Target: a density of 4.827 g/cm³ for LaB6 (Pm-3m), within 0.007 g/cm³. The strain along [001] under uniaxial stress is varied, and each run is calculated with PBEsol+D3(BJ) in GPAW 26.7.0. Runs can be made at -1.5, -0.75, 0, +0.75 and +1.5 % and at no other settings.

The first run, at -1.5 %, gives 4.964 g/cm³. The current value is too high, and stretching a crystal usually lowers its density. The search therefore moves to -0.75 %, which yields 4.930 g/cm³. Fitting a straight line to the last two runs puts the target near +1.52 %. At +1.5 %, the nearest available setting, the result is 4.831 g/cm³. This satisfies the target within tolerance, and the search ends.